Goal: among 8 crystals of space group Cmmm that contain nitrogen, find one with a shear modulus of 104.44 GPa, within 3.00 GPa. Shear modulus is calculated one candidate at a time with PBEsol in VASP. Earlier calculations supply formation energy for all candidates, listed below.

| candidate | formation energy (eV/atom) |
|---|---|
| Hf3MoN4 | -1.61 |
| ScAlIn2N4 | -0.65 |
| Ti8CN3 | -1.30 |
| Sc3InN4 | -1.50 |
| ZrHf3N4 | -1.98 |
| YSc2GaN4 | -1.48 |
| HfTi2CrN4 | -1.58 |
| Ca4ZnCdN4 | -0.71 |

Earlier results for crystals of space group Cmmm that contain nitrogen show that a higher formation energy mostly comes with a lower shear modulus. This guides the choice of candidate.

The first crystal calculated is HfTi2CrN4, with a shear modulus of 186.16 GPa. This is too high, so a crystal with a higher formation energy comes next: Ca4ZnCdN4, whose formation energy is -0.71 eV/atom. It gives 46.53 GPa. Result too low. Next candidate Ti8CN3, formation energy -1.30 eV/atom, lower than before. Result 130.37 GPa. After three runs, the search stops here. The trend in the results and the search rule place the wanted formation energy between -1.30 eV/atom and -0.71 eV/atom, and no untried crystal has a value there. The nearest was Ti8CN3's, at 130.37 GPa.